Looking through crystals of space group Imm2 for the right minimum optical phonon frequency

This search goes through 9 crystals of space group Imm2 looking for a minimum optical phonon frequency of 128.82 cm⁻¹, within 2.00 cm⁻¹. We run PBE in SIESTA on one candidate at a time.

For each candidate, the mean nearest-neighbour distance is known from calculations done before. The values are:

| candidate | mean nearest-neighbour distance (Å) |
|---|---|
| Sr2Ca2Bi2O | 2.8188 |
| CdHg2Te2S | 2.7465 |
| Si5Sn | 2.4149 |
| Sr2Ca2Sb2O | 2.7933 |
| Al2GaSb2As | 2.5737 |
| ScNbFe2Mo2 | 2.6398 |
| Mg3TeSeS | 2.6022 |
| NaNO2 | 1.5951 |
| AlIn2N3 | 2.0065 |

We lean on earlier results for crystals of space group Imm2, in which a larger mean nearest-neighbour distance mostly goes together with a lower minimum optical phonon frequency.

1. We began with ScNbFe2Mo2, whose minimum optical phonon frequency comes out at 88.95 cm⁻¹.
2. The value is too low, so we went for AlIn2N3, which has a smaller mean nearest-neighbour distance of 2.0065 Å. It gives 103.98 cm⁻¹.
3. That is too low, so we moved to a crystal with a smaller mean nearest-neighbour distance: NaNO2, at 1.5951 Å. It gives 128.24 cm⁻¹.

This is the one we were looking for, found after three runs.